At what biaxial strain in the (100) plane does the density of Co4B3 (C2/c) come to 7.380 g/cm³, within 0.020 g/cm³? This is settled by calculations with the unnamed code using PBE. Only the settings -1.5, 0, +1.5 and +3 % are accessible to the calculations, which restricts the comparison to these points.

Starting at 0 %, one obtains 7.670 g/cm³. The result so far was too high, and since stretching a crystal usually lowers its density, the next run used +1.5 %, which gave 7.525 g/cm³.

Drawing a straight line through the last two points suggests roughly +3.0 %, so the run is made at the nearest setting, +3 %, which yields 7.385 g/cm³. This value is within the tolerance of the target, so no further runs were needed, and the search was complete after three runs.

Each of the calculations discussed above is listed in the table that follows, in the order in which it was run.

```
strain (%)  density (g/cm³)
0                     7.670
1.5                   7.525
3                     7.385
```